**Adjusting share of Mg replaced by Cd to bring CaMg2Sb2 (P-3m1) to a target transverse speed of sound**

I want the share of Mg replaced by Cd at which CaMg2Sb2 (P-3m1) has a transverse speed of sound of 2.41 km/s, to within 0.04 km/s. The runs are PBEsol calculations in VASP 6.6.1. The settings available to me are 0, 25, 50, 75 and 100 %, and no others.

Starting point: 50 %, giving 2.25 km/s. This falls short of the target. I do not yet know the direction, so the second run is at 75 %. Result: 2.04 km/s. The linear estimate from the last two runs is about 31 %. Nearest setting available: 25 %. Result: 2.43 km/s. Close enough to 2.41 km/s. I stop the search after three runs.